### Finding the strain along [100] under uniaxial stress at which Si11Ge3 (Imm2) reaches a target volume per atom

Calculations with SevenNet-0 in SevenNet are used to locate the strain along [100] under uniaxial stress at which Si11Ge3 (Imm2) has a volume per atom of 20.882 Å³, within 0.020 Å³. Calculations are available only at -1.5, 0, +1.5 and +3 %.

The first run, at 0 %, gives 21.026 Å³. It is known that stretching a crystal usually gives it more volume. Given a result that is too high, the search continued with -1.5 %, which gave 20.893 Å³. This meets the target 20.882 Å³ within the tolerance, and no further run is needed.